Task: find the biaxial strain in the (001) plane at which FeMoSi2 (P2_1) has a mean nearest-neighbour distance of 2.339 Å (tolerance 0.001 Å). Method: PBEsol, in VASP. Given: calculations can be carried out at -1, 0, +1 and +2 % and at no intermediate or further setting.

At 0 %, the first run gives 2.330 Å.

The value is too low. Given that stretching a crystal usually moves its atoms apart, the appropriate next setting is +2 %. The run with +2 % gives 2.339 Å. That meets the target of 2.339 Å within the tolerance, so no further run is needed.